In this part I wanted to find out which of 9 crystals that contain tungsten has a mean nearest-neighbour distance of 2.51 Å, within 0.01 Å. I calculated the mean nearest-neighbour distance for one candidate at a time with PBE+D3(BJ) in the unnamed code. Before calculating anything, I listed the known mean atomic mass of every candidate.

<table>
<tr><th>candidate</th><th>structure</th><th>mean atomic mass (u)</th></tr>
<tr><td>WTeS</td><td>P-6m2</td><td>114.5</td></tr>
<tr><td>TaW3Se6S2</td><td>P3m1</td><td>105.9</td></tr>
<tr><td>ZrW2MoTe8</td><td>Pm</td><td>131.3</td></tr>
<tr><td>WSeS</td><td>P3m1</td><td>98.3</td></tr>
<tr><td>ReW3Se6S2</td><td>P3m1</td><td>106.3</td></tr>
<tr><td>WMoSe4</td><td>C2/m</td><td>99.3</td></tr>
<tr><td>NbW3S8</td><td>Pmm2</td><td>75.1</td></tr>
<tr><td>Hf2TiWSe3S5</td><td>Pm</td><td>82.2</td></tr>
<tr><td>NbWSe4</td><td>P-6m2</td><td>98.8</td></tr>
</table>

Since earlier results for crystals that contain tungsten show that a higher mean atomic mass mostly means a larger mean nearest-neighbour distance, I used the mean atomic mass to decide where to look next.

I started with WTeS, which gave 2.57 Å.

To bring the result down, I went to TaW3Se6S2, which has a lower mean atomic mass (105.9 u). Its result was 2.51 Å.

That meets the target of 2.51 Å within the tolerance, so this is the crystal I wanted, found after two runs.